The target was a density of states near the Fermi level of 1.480 states/eV per atom for Ta (bcc), with a tolerance of 0.003 states/eV per atom, and the setting to find was the biaxial strain in the (110) plane. All runs used optB88-vdW in CP2K. The calculations could only be run at 0, +1.5, +3 and +4.5 %.

The starting point was 0 %, and the run there gave 1.386 states/eV per atom.
The result from the first run, made at an end setting, was too low. Because no setting existed past that end, the search could only continue in one direction, and +1.5 % gave 1.417 states/eV per atom.
A straight line through the last two runs reached the target at about +4.5 %. The nearest available setting was +4.5 %, which gave 1.480 states/eV per atom.
The result was within the tolerance, which ended the search after three runs.